We have 11 crystals that contain silicon and want the one whose mean nearest-neighbour distance is 1.884 Å, give or take 0.020 Å. Each candidate is calculated separately with MACE-MPA-0+D3(BJ) in MACE. For each candidate the mean atomic mass is already available:

\begin{tabular}{lrr}
\hline
candidate & structure & mean atomic mass (u) \\
\hline
Si3CO8 & C2 & 18.69 \\
La2Si3N4O3 & P-42\_1m & 38.84 \\
SiGeSn2O8 & P2\_1 & 38.84 \\
ZrSiGe2O8 & Pm & 32.71 \\
SiGeS4 & I4\_1/a & 38.16 \\
Ti3SiO8 & Immm & 24.97 \\
NaCaSiHO4 & P2\_1 & 19.52 \\
Mg4TiSiO8 & F-43m & 21.51 \\
SiGeBi2Te6 & P31m & 128.43 \\
TiSiC2 & P6\_3mc & 24.99 \\
SiGeSn2O8 & P-1 & 38.84 \\
\hline
\end{tabular}

For crystals that contain silicon, previous results suggest that the mean atomic mass and the mean nearest-neighbour distance tend to rise together. So a candidate with a higher mean atomic mass is likely to have a larger mean nearest-neighbour distance as well.

Starting with NaCaSiHO4, the result is 1.634 Å. The result is below the target, so I moved to a crystal with a higher mean atomic mass, namely SiGeSn2O8 (P2_1) (38.84 u). That gives 1.878 Å. So this crystal is the one, found after two runs.